In this example we had 11 crystals of three elements and wanted to find one with a band gap of 1.7 eV, within 0.1 eV. We calculated the band gap with WC in PySCF 2.15.1, one candidate at a time. All structures had been relaxed with PBEsol before we ran the calculations described here. We already had the mean atomic mass of all candidates, as shown in the table below.

\begin{tabular}{lrr}
\hline
candidate & structure & mean atomic mass (u) \\
\hline
Al2BiAs & P-4m2 & 84.47 \\
NbSbO4 & Cmmm & 46.44 \\
Rb2IBr & P4/mmm & 94.44 \\
Nb2AsP & Imm2 & 72.93 \\
Si3SnC4 & P-43m & 31.38 \\
PbSnS2 & P4/mmm & 97.51 \\
Pd4SiGe & P-6 & 87.73 \\
PtTeS & Cm & 118.25 \\
InBN2 & P-4m2 & 38.41 \\
SnPbSe2 & P4/mmm & 120.96 \\
CdZnS2 & P-4m2 & 60.48 \\
\hline
\end{tabular}

Among crystals of three elements, a higher mean atomic mass had mostly gone together with a smaller band gap in earlier results. This pattern helped us decide which candidate to try.

We started with PbSnS2. Its band gap was 0.0 eV. This was too low, so next we chose a crystal with a lower mean atomic mass: CdZnS2, whose mean atomic mass is 60.48 u. It gave 1.3 eV. From a linear estimate through the last two points, the target lay near a mean atomic mass of 49.09 u. The nearest candidate left was NbSbO4, with 46.44 u. Its result was 0.3 eV. The calculation for NbSbO4 moved away from the target. This went against the rule of thumb, so the mean atomic mass did not tell the whole story. The search continued. We were below the target. Following the rule of thumb, we tried Si3SnC4, whose mean atomic mass of 31.38 u is lower. The result was 1.8 eV. Since this matched the target of 1.7 eV closely enough, we had found the crystal we wanted.